We have 8 crystals that contain antimony and want one with a minimum direct gap of 0.8 eV, give or take 0.1 eV. The minimum direct gap is obtained from PBEsol calculations in VASP, for one candidate after another.

From earlier calculations, the candidates have these values of mean nearest-neighbour distance:

```
candidate  structure  mean nearest-neighbour distance (Å)
Ba2InSbS5     Cmc2_1                                2.643
Na2SbNO6         R32                                1.707
BiSbSe3           C2                                2.717
GeSb2O6           R3                                1.980
Ga6SbAsP4         Pm                                2.380
WSb2O6          Aea2                                1.939
Al4SbAsP2      P-42m                                2.438
AlSbO4        P6_3mc                                1.756
```

We choose with a rule drawn from earlier results for crystals that contain antimony: a larger mean nearest-neighbour distance mostly means a smaller minimum direct gap.

The search begins with Na2SbNO6, which gives 2.0 eV. Too high. The next candidate, Ga6SbAsP4, has a larger mean nearest-neighbour distance (2.380 Å) and gives 0.4 eV. The result lies below the target. We therefore move to GeSb2O6, with a smaller mean nearest-neighbour distance of 1.980 Å, and obtain 1.9 eV. The search ends without a match. On the results so far and the rule guiding the search, the crystal sought should have a mean nearest-neighbour distance between 1.980 Å and 2.380 Å, yet none of the untried candidates falls in that range. The closest result was that of Ga6SbAsP4, at 0.4 eV.